The question is which biaxial strain in the (010) plane brings the minimum direct gap of Mg5ZnO6 (C2/m) to 3.40 eV, within 0.02 eV. Calculations with revPBE+D3(BJ) in CP2K 2026.2 answer it. The structures were relaxed beforehand with PBE. The available settings are -1.5, -0.75, 0, +0.75 and +1.5 %. No others can be run.

Starting at 0 % yields 3.53 eV.

The value exceeds the target. One run cannot show which way to go. A second run at +1.5 % gives 3.37 eV.

One result is above the target, the other below: at 0 % and +1.5 %. The next run, at +0.75 %, lies between them. It yields 3.46 eV.

No setting meets the target. The neighbouring settings +0.75 % and +1.5 % bracket 3.40 eV. Neither result is within the tolerance. The closer one is +1.5 %, at 3.37 eV. A straight line between the two reaches 3.40 eV at about +1.25 %.

Run log, in order of execution:

```
strain (%),minimum direct gap (eV)
0,3.53
1.5,3.37
0.75,3.46
```